For HfO2 (Pca2_1) we set out to find the strain along [010] under uniaxial stress at which its mean nearest-neighbour distance reaches 2.0484 Å, within 0.0007 Å, by calculation with PBEsol in Quantum ESPRESSO 7.5. The calculations could only be carried out at -2.4, -1.6, -0.8 and 0 %, so the answer has to be read from these settings.

Our starting point was 0 %, where the calculation gave 2.0613 Å. Since stretching a crystal usually moves its atoms apart, and the value found so far was too high, the search shifted to -0.8 %, where the result was 2.0567 Å.

The last two runs, joined by a straight line, point to about -2.24 %. At -2.4 %, the nearest setting we could use, the calculation gave 2.0481 Å. That is close enough to the target of 2.0484 Å, and no further runs were needed.